At which biaxial strain in the (001) plane does the minimum direct gap of InAgW2O8 (P2/c) reach 1.909 eV, give or take 0.009 eV? Calculations with WC in GPAW can answer that. The crystal structures were relaxed beforehand with r2SCAN, a different method from the one used for these values. The possible settings are -2.4, -1.6, -0.8 and 0 %. Runs at other values are not an option.

A first calculation at 0 % yields 2.036 eV. The opening run sat at one end of the range of settings, and its value was too high. With only one direction left to explore, we move to -1.6 %, which produces 1.915 eV. With this result inside the tolerance, the search is complete after two runs.